Among 14 crystals of space group Pm that contain phosphorus, we look for a band gap of 0.828 eV, with a tolerance of 0.060 eV. The band gap is calculated with HSE06@PBE in GPAW, one crystal after another. All calculations start from structures relaxed with r2SCAN. Below, each candidate is shown with its mean atomic mass, which is known beforehand.

| candidate | mean atomic mass (u) |
|---|---|
| Al4Ga2As3P3 | 47.09 |
| Ga4AsP3 | 55.84 |
| Na2AsPH8O10 | 14.54 |
| Ga6Sb2AsP3 | 69.14 |
| Al2In2As3P | 67.42 |
| Al2GaInP4 | 45.30 |
| Ga2SbP | 73.05 |
| Al4AsP3 | 34.47 |
| Al6Sb3As2P | 59.00 |
| Ga2In2AsP3 | 67.12 |
| Ga7BP8 | 46.67 |
| In4AsP3 | 78.39 |
| Zr2As3PS12 | 45.72 |
| Al6Sb2As3P | 55.10 |

Among crystals of space group Pm that contain phosphorus, a higher mean atomic mass has in earlier results mostly gone with a smaller band gap, and we use this to pick the next candidate.

The first candidate is Al4Ga2As3P3, and its band gap comes out as 1.959 eV. Too high, so we pick a higher mean atomic mass. For Al6Sb3As2P, with 59.00 u, we get 1.272 eV. From the last two results, a linear estimate suggests a mean atomic mass of about 66.70 u. We take Ga2In2AsP3, the nearest remaining crystal at 67.12 u, and get 0.959 eV. Linear estimation from the last two results points to a mean atomic mass of about 70.52 u. Next is Ga6Sb2AsP3, closest at 69.14 u, giving 0.835 eV. This crystal meets the target of 0.828 eV, so the search stops after four runs.